# Screening crystals that contain tellurium for a target density

Task: among 9 crystals that contain tellurium, find one with a density of 6.08 g/cm³, within 0.07 g/cm³. Method: PBE. Program: VASP. One candidate per run.

The mean atomic mass is already known for each candidate:

| candidate | structure | mean atomic mass (u) |
|---|---|---|
| MgHg2Te3 | Imm2 | 134.71 |
| TiCrTe2 | P-3m1 | 88.77 |
| CdHgTeSe | Pmm2 | 129.89 |
| Pb4AsTe2Br | P-1 | 154.85 |
| LaTiTeO2 | P4/mmm | 69.28 |
| InAgTeS | C2 | 95.59 |
| MgPb2TeSe2 | Immm | 120.71 |
| ZnSnTe2 | I4/mcm | 109.82 |
| CsLiTe2 | P6_3/mmc | 98.76 |

Guide for the search: in earlier results for crystals that contain tellurium, the density is mostly higher where the mean atomic mass is higher.

The search starts with Pb4AsTe2Br. Result: 7.62 g/cm³. The last result is too high, so the search moves to a lower mean atomic mass. MgPb2TeSe2 (120.71 u) gives 6.98 g/cm³. A straight line through the last two results puts the target at a mean atomic mass of about 72.70 u. Closest among those left is LaTiTeO2 (69.28 u), which gives 6.07 g/cm³. This crystal is the one sought. The search ends.